The aim was to find which of 10 films that contain indium has a surface energy of 0.46 J/m² to within 0.03 J/m². Candidates were calculated one after another with UPET at the PET-OMAD-S level.

The mean nearest-neighbour distance of each candidate, as known from earlier calculations, is listed in the following table.

| candidate | crystal structure | film | mean nearest-neighbour distance (Å) |
|---|---|---|---|
| GaIn2Sb3(11-20) | P3m1 | 6.8 Å | 2.7300 |
| AlIn2P3(10-10) | P-3m1 | 6.6 Å | 2.5259 |
| GaInSbAs(11-20) | R3m | 6.4 Å | 2.5642 |
| InIrBi(110) | half-Heusler | 9.1 Å | 2.7216 |
| GaIn4As5(11-20) | R3m | 6.4 Å | 2.5752 |
| Al3In2P5(11-20) | R3m | 6.0 Å | 2.3936 |
| Sc4InN5(100) | C2/m | 9.2 Å | 2.0767 |
| In2BAs3(100) | Imm2 | 3.9 Å | 2.2200 |
| InN(110) | zinc blende | 3.6 Å | 2.0512 |
| MgInBr3(001) | Pnma | 15.1 Å | 2.7287 |

Earlier results for films that contain indium show that those with a larger mean nearest-neighbour distance mostly have a lower surface energy. This trend was used to guide the choice of candidates.

The calculation for InIrBi(110), chosen as the first candidate, yielded 0.83 J/m². The value being above the target, the next candidate was GaIn2Sb3(11-20), which has a larger mean nearest-neighbour distance (2.7300 Å). It gave 0.44 J/m². Since this result lies within the tolerance, the search was concluded with this crystal.